Which of the crystals that contain sulfur has the required density?

Which of 10 crystals that contain sulfur has a density of 11.0 g/cm³, to within 0.1 g/cm³? The density is calculated with SevenNet-0 in SevenNet, one candidate at a time.

We start from the following table, which gives the known mean atomic mass of each candidate.

| candidate | structure | mean atomic mass (u) |
|---|---|---|
| ZnS | zinc blende | 48.7 |
| GaInS3 | R3c | 56.1 |
| Zn4Te2SeS | Pm | 78.5 |
| Zn4Se3S | P-43m | 66.3 |
| Ba2ZrHfSO5 | Imma | 65.6 |
| CdS | zinc blende | 72.2 |
| NaLi4Ag3S4 | P-43m | 41.9 |
| Hf2S | P6_3/mmc | 129.7 |
| CuAsS | Pnma | 56.8 |
| GaCuSeS | P4/mmm | 61.1 |

We are guided by earlier results for crystals that contain sulfur: within this group, a higher mean atomic mass mostly goes with a higher density.

The search opens with Zn4Te2SeS, which gives 5.1 g/cm³. The target has not been reached, and so the next choice is Hf2S, with a higher mean atomic mass (129.7 u). This gives 11.0 g/cm³. This crystal is therefore the one we wanted, found after two runs.